## The surface energy across films with (111) faces: finding a match

Our goal is a crystal with a surface energy of 1.875 J/m², within 0.070 J/m², among 8 films with (111) faces. With PBEsol in GPAW 26.7.0, we calculate one candidate at a time until we find one.

For every candidate the mean nearest-neighbour distance is known from earlier calculations, and the table below summarises these values.

```
candidate   crystal structure    film  mean nearest-neighbour distance (Å)
Sn(111)                   fcc   8.2 Å                                3.156
SrCl2(111)           fluorite   4.0 Å                                3.020
Mg2Sn(111)       antifluorite  11.7 Å                                2.865
PbF2(111)            fluorite  17.0 Å                                2.482
LiCd(111)               Fd-3m  15.3 Å                                2.820
LiAl3(111)         Cu3Au type   4.6 Å                                2.816
Co(111)                   fcc   6.0 Å                                2.433
Fe3Ge(111)         Cu3Au type   8.3 Å                                2.497
```

Earlier results for films with (111) faces show that those with a larger mean nearest-neighbour distance mostly have a lower surface energy, and we use this to guide the choice of candidates.

We start with SrCl2(111), whose surface energy comes out as 0.216 J/m². Too low. A crystal with a smaller mean nearest-neighbour distance should bring us closer, so we try Fe3Ge(111) with 2.497 Å, which gives 1.848 J/m². This crystal is therefore the one we were looking for, and the search ends here.